# Locating a crystal with a given maximum gap near the Fermi level among point defects in crystals that contain antimony

The task is to find, among 12 point defects in crystals that contain antimony, a crystal whose maximum gap near the Fermi level is 0.586 eV to within 0.020 eV. Candidates are computed one by one with PBE in CP2K 2026.2.

From earlier calculations, the candidates have these values of change in volume per atom:

| candidate | crystal structure | defect | change in volume (%) |
|---|---|---|---|
| Al2SbAs | P-4m2 | Sn-doped, cell of 32 atoms | 1.690 |
| Sr3SbN | Pm-3m | Si-doped, cell of 35 atoms | -0.821 |
| Ca3SbAs | Pmm2 | 5.56% La, −1% biaxial strain in the (001) plane | 0.126 |
| Li3Sb | Fm-3m | 4.17% Pb | 4.872 |
| Al4SbAs3 | Pmm2 | Te-doped, cell of 32 atoms | -0.140 |
| Al3GaSb4 | R3m | 8.33% Zn | -0.235 |
| In5SbP4 | I-4m2 | 20% Mg | -0.968 |
| Al3GaSbAs2P | Pm | Zn-doped, cell of 32 atoms | -0.402 |
| PbSbS2Br | C2/m | As-doped, cell of 30 atoms | 0.389 |
| Al2In2SbAs2P | Pmm2 | 12.5% Se | 1.225 |
| Al3In2Sb5 | R3m | 7.14% Si | -0.301 |
| Al4Sb3As | Amm2 | Zn-doped, cell of 32 atoms | -0.268 |

Earlier results for point defects in crystals that contain antimony show that those with a larger change in volume per atom mostly have a larger maximum gap near the Fermi level. This guides the choice of the next candidate. We calculate Al3In2Sb5 with 7.14% Si first and obtain 0.223 eV. The result lies below the target. We therefore move to Sn-doped Al2SbAs, with a larger change in volume per atom of 1.690 %, and obtain 0.581 eV. This result is within the tolerance of the target value, so the search stops, having needed two runs.